The volume per atom across crystals of space group Pm and the search for a target value

Among 11 crystals of space group Pm, we look for a volume per atom of 7.56 Å³, within 0.70 Å³, and run SevenNet-l3i5+D3(BJ) in SevenNet 0.13.0 on one candidate at a time. The following table lists the mean atomic mass, known beforehand for every candidate.

| candidate | mean atomic mass (u) |
|---|---|
| SiC2N4 | 15 |
| Ta3NbO10 | 57 |
| Si2GeN4 | 26 |
| Lu3YO6 | 71 |
| InBi2SbTe4S2 | 123 |
| Bi2Sb2Te5Se | 138 |
| La3YO6 | 60 |
| La2LuAlO6 | 58 |
| ZrHfSe3S | 90 |
| Ag2C2SN2O | 39 |
| Ga8Te3Se3S2 | 78 |

Among crystals of space group Pm, a higher mean atomic mass mostly goes with a larger volume per atom, according to earlier results. The search uses this to pick the next candidate. The search starts with InBi2SbTe4S2 and yields 28.95 Å³. Since the value lies above the target, we choose a lower mean atomic mass and calculate Si2GeN4 (26 u), which gives 11.07 Å³. The result exceeds the target. We therefore pick SiC2N4, whose mean atomic mass is lower at 15 u, and obtain 7.39 Å³. This crystal meets 7.56 Å³, and the search concludes.